The goal is a Debye temperature of 503.51 K, to within 10.00 K, among 16 crystals that contain nickel. Candidates are calculated one after another with MACE-MPA-0 in MACE. The mean atomic mass of each candidate, known beforehand, is listed below.

| candidate | structure | mean atomic mass (u) |
|---|---|---|
| Mn2Fe3Ni4Pt | P4mm | 70.73 |
| Al4NiRhMo2 | R-3m | 57.68 |
| MnCo2NiB4 | Pm | 34.34 |
| Ni7Si4 | P-6m2 | 47.56 |
| ScNiPt4 | Cmmm | 147.33 |
| MnNi9PdPt | P4mm | 73.72 |
| Zn3Ni12Ge | Im-3m | 60.82 |
| NiPt3Si3Ge | Pm | 100.10 |
| Al3CoNiPt | C2/m | 65.61 |
| NiPdSi2 | P2_1/m | 55.32 |
| Al4CoNi2Pt | P4/mmm | 59.92 |
| Al3CoNiCu | Amm2 | 43.69 |
| Fe2NiCu | P3m1 | 58.48 |
| CoNi3Rh | Imm2 | 67.58 |
| Fe5CoNiPt | P4/mmm | 73.99 |
| NiPtGe | Amm2 | 108.80 |

Among crystals that contain nickel, a higher mean atomic mass has mostly gone with a lower Debye temperature in earlier results, and the search uses this.

1. The calculation for MnCo2NiB4, the first candidate, yields 690.82 K.
2. The value exceeds the target, so the next candidate has a higher mean atomic mass. Fe5CoNiPt, at 73.99 u, gives 353.62 K.
3. A straight line through the last two results gives a target mean atomic mass of about 56.37 u. NiPdSi2, at 55.32 u, is the closest one left and yields 436.77 K.
4. Linear estimate: mean atomic mass ≈ 40.33 u. Closest remaining candidate: Al3CoNiCu, at 43.69 u. Result: 440.79 K.

The search for the target of 503.51 K ends without a result. Based on the results and the guiding rule, the mean atomic mass should be between 34.34 u and 43.69 u. None of the untried candidates has a value there. The best result was 440.79 K, for Al3CoNiCu.